# Search for a given substitution energy among indium-doped crystals

The question addressed here is which of 12 indium-doped crystals has a substitution energy of 3.132 eV, within 0.200 eV. The substitution energy is calculated for one candidate at a time with PBEsol in VASP.

The distances to the site's neighbours of the candidates are known from previous calculations and are given below.

| candidate | crystal structure | defect | mean distance to neighbours (Å) |
|---|---|---|---|
| Si4GeSn2C5 | Pm | In-doped, cell of 24 atoms | 2.34 |
| Mg3Sb2 | P-3m1 | In-doped, cell of 30 atoms | 3.03 |
| Cr2AlC | P6_3/mmc | In-doped, cell of 32 atoms | 2.77 |
| Sc3AlN4 | I4/mmm | In-doped, cell of 32 atoms | 2.31 |
| HfNbO4 | P-4m2 | In-doped, cell of 24 atoms | 2.37 |
| AlN | P6_3/mmc | In-doped, cell of 32 atoms | 2.13 |
| AlAg | R-3m | In-doped, cell of 32 atoms | 2.91 |
| CuSe2 | Pnnm | In-doped, cell of 24 atoms | 2.75 |
| Mg2SiSnN4 | I-4 | In-doped, +3% biaxial strain in the (001) plane, cell of 32 atoms | 2.12 |
| PdIr2 | I4/mmm | In-doped, −0.8% biaxial strain in the (001) plane, cell of 27 atoms | 2.73 |
| MoSiC2 | P-4m2 | In-doped, cell of 32 atoms | 2.22 |
| BeTeO4 | I-4 | In-doped, cell of 30 atoms | 2.05 |

Earlier results for indium-doped crystals show that those with a larger distance to the site's neighbours mostly have a lower substitution energy, and this tendency guides the choice of candidates. For In-doped Cr2AlC, the first candidate, the substitution energy is found to be 1.054 eV. Since the value falls short of the target, the search turns to a crystal with a smaller distance to the site's neighbours, namely In-doped HfNbO4 (2.37 Å). The result is 0.542 eV. For In-doped HfNbO4, the result moved away from the target in spite of the rule of thumb. Evidently the distance to the site's neighbours is not all that matters, and further candidates are considered. As the result is too low, In-doped BeTeO4 is chosen next, its distance to the site's neighbours of 2.05 Å being smaller. It produces 3.235 eV. Accordingly, this is the crystal sought, and no further candidates need to be examined.